**Finding the strain along [0001] under uniaxial stress at which MgZnO2 (R-3m) reaches a target volume per atom**

Calculations with PBEsol in VASP determine at which strain along [0001] under uniaxial stress the volume per atom of MgZnO2 (R-3m) reaches 9.462 Å³ within 0.010 Å³. Computations were restricted to -3, -2, -1 and 0 %.

The calculation at 0 % comes first and gives 9.540 Å³. The value so far is too high. Since stretching a crystal usually gives it more volume, the next setting is -2 %, which gives 9.442 Å³. With the target between the values at -2 % and 0 %, the next run is at the intermediate setting -1 %. It gives 9.491 Å³. The target of 9.462 Å³ falls between the results for -2 % and -1 %, two adjacent settings, and no available setting reaches it within tolerance. The closest run is -2 %, giving 9.442 Å³. Straight-line interpolation puts the target at roughly -1.6 %.